The task: find the biaxial strain in the (110) plane at which ZrCoBi (half-Heusler) has a minimum direct gap of 1.546 eV, give or take 0.030 eV. Each trial is an LDA calculation run in VASP. Keep in mind that the geometries come from an earlier relaxation with r2SCAN. The available settings are limited to 0, +1.5, +3 and +4.5 %.

We start at +3 %. The result is 1.340 eV.

The value is below the target, but a single run does not show the direction. A second run at 0 % gives 1.707 eV.

From the last two results, a straight line suggests about +1.3 %. So we try +1.5 %, the nearest available setting. The result is 1.544 eV.

This is within the tolerance, so the search ends here.

The table below lists every run described above, in the order in which it was made.

| strain (%) | minimum direct gap (eV) |
|---|---|
| 3 | 1.340 |
| 0 | 1.707 |
| 1.5 | 1.544 |